Goal: find the share of In replaced by Al at which In2PN (Pmc2_1) has a mean nearest-neighbour distance of 2.0417 Å, within 0.0060 Å. We use PET-OMat-S calculations in UPET. The data set covers 0, 25, 62.5, 87.5 and 100 % and no other settings.

At 25 %, the first run gives 2.1830 Å.

This is too high. One run does not show which way to go, so a second run is made at 62.5 %. It gives 2.1088 Å.

Drawing a straight line through the last two results puts the target near 96 %. The closest setting we can use is 100 %. The result is 2.0384 Å.

This is close enough to 2.0417 Å. The search is complete.

Below is the full list of runs, in the order they were made.

| share replaced (%) | mean nearest-neighbour distance (Å) |
|---|---|
| 25 | 2.1830 |
| 62.5 | 2.1088 |
| 100 | 2.0384 |